Using PBEsol calculations in VASP, one crystal at a time, we look among 10 crystals of space group P-3m1 for a mean nearest-neighbour distance of 2.783 Å, within 0.030 Å.

The table below gives the mean atomic mass of each candidate, which is known in advance.

| candidate | mean atomic mass (u) |
|---|---|
| ZrMo3N4 | 54.4 |
| Y3Si2Br | 67.1 |
| Ca3HfTi2O9 | 35.9 |
| LuYN2 | 73.0 |
| Mn2FeO3 | 35.6 |
| YGaCu2O4 | 43.7 |
| Cu3Pt2 | 116.2 |
| Cs4PdPtC4 | 88.1 |
| SrV2As2 | 67.9 |
| SrEuAu2As2 | 130.6 |

For crystals of space group P-3m1, earlier results indicate that mean atomic mass and mean nearest-neighbour distance mostly rise together: those with a higher mean atomic mass tend to have a larger mean nearest-neighbour distance. We let this steer the search. The first candidate is Cu3Pt2, and its mean nearest-neighbour distance comes out as 2.461 Å. Since the result is too low, we choose SrEuAu2As2, whose mean atomic mass of 130.6 u is higher. The calculation gives 2.796 Å. This time we obtain 2.796 Å for SrEuAu2As2, which meets the target after two runs.